The search covers 10 crystals that contain zinc, looking for a Young's modulus of 81 GPa with a tolerance of 4 GPa. Each candidate is calculated separately with MACE-MPA-0 in MACE.

The following table collects the volume per atom of each candidate from earlier calculations.

```
candidate   structure  volume per atom (Å³)
ZnS            P6_3mc                20.236
Y2ZnO4            R3m                14.896
Zn2CdHgS4          Cm                23.265
MgZn2O3        P6_3mc                12.327
Zn5Cd2Ni5       P-3m1                14.614
Mg2ZnCdO4        R-3m                10.716
MgZnCd2Se4         Pm                27.808
MgZnIn4O8       F-43m                13.187
CaZn5CdNi5       P3m1                15.029
CaLa2HfZn4       R-3m                23.703
```

Earlier results for crystals that contain zinc show that those with a larger volume per atom mostly have a lower Young's modulus, and this guides the choice of candidates. Calculation starts with MgZnIn4O8, whose Young's modulus comes out at 145 GPa. A value that is too high calls for a larger volume per atom, so Zn2CdHgS4, whose volume per atom is 23.265 Å³, is calculated next, giving 56 GPa. Following a straight line through the two latest results, the target lies at a volume per atom near 20.434 Å³, so ZnS (20.236 Å³), the nearest remaining candidate, is tried and gives 81 GPa. The search therefore ends here, with this crystal as the one sought.